At which share of Te replaced by Se does the mean nearest-neighbour distance of W3MoTe8 (Pm) come to 2.71 Å, within a tolerance of 0.01 Å? To answer this, a series of PBE+D3(BJ) calculations was run in VASP. Calculations are available only at 0, 12.5, 62.5, 75 and 100 %, so the answer can be given only in terms of these settings.

The first run, at 62.5 %, gives 2.60 Å.
The result falls short of the target, and because one run gives no indication of direction, a second run at 100 % is needed. It returns 2.55 Å.
The last step went the wrong way, so the next run is made on the other side, at 12.5 %, giving 2.72 Å.
This meets the target: at 12.5 % the value is 2.72 Å, reached after three runs in total.

The runs described above are collected in the table below, in the order in which they were carried out.

\begin{tabular}{lr}
\hline
share replaced (\%) & mean nearest-neighbour distance (Å) \\
\hline
62.5 & 2.60 \\
100 & 2.55 \\
12.5 & 2.72 \\
\hline
\end{tabular}